This entry searches 11 films that contain nitrogen for one whose electron affinity is 4.63 eV to within 0.06 eV. Candidates are calculated one after another with WC, using GPAW. Atomic positions and cells were taken from a prior relaxation with PBE. Values of the band gap from earlier calculations are available for all candidates and are shown below.

| candidate | crystal structure | film | band gap (eV) |
|---|---|---|---|
| GaInAsN(11-20) | R3m | 7.6 Å | 0.507 |
| Si3N4(0001) | P6_3/m | 4.4 Å | 1.241 |
| In2PN(11-20) | P3m1 | 5.8 Å | 0.545 |
| TaNO(010) | P2_1/c | 7.6 Å | 0.763 |
| GaAlN2(11-20) | R3m | 6.3 Å | 1.980 |
| AlGaPN(11-20) | R3m | 3.5 Å | 2.401 |
| Ga3AlN4(11-20) | P3m1 | 8.0 Å | 1.810 |
| GaN(110) | zinc blende | 8.0 Å | 1.445 |
| Ga3B2N5(110) | – | 8 Å, B at the surface | 1.013 |
| Ge3N4(0001) | P6_3/m | 7.8 Å | 0.677 |
| CdSiN2(11-20) | R3m | 9.5 Å | 0.333 |

Earlier results for films that contain nitrogen show that those with a larger band gap mostly have a smaller electron affinity, and this guides the choice of candidates. The search opens with Ge3N4(0001), for which the result is 5.29 eV. That is too high, so a crystal with a larger band gap is chosen next: Si3N4(0001), whose band gap is 1.241 eV. It gives 4.65 eV. The result lies within the allowed deviation from the target, and this crystal ends the search.